At which share of Ge replaced by Sn does the formation energy of La2Zn6Ge3 (P-62m) reach -0.403 eV/atom, within 0.005 eV/atom? Calculations with PBEsol in VASP answer this. The available runs use 0, 33.3, 66.7 and 100 %, and nothing lies in between.

The first run, at 0 %, gives -0.477 eV/atom.

The search starts at the end of the available range, but the value there is too low. As a result, every remaining candidate lies on one side, and 66.7 % comes next. It yields -0.404 eV/atom. With this value inside the tolerance, no further run is needed.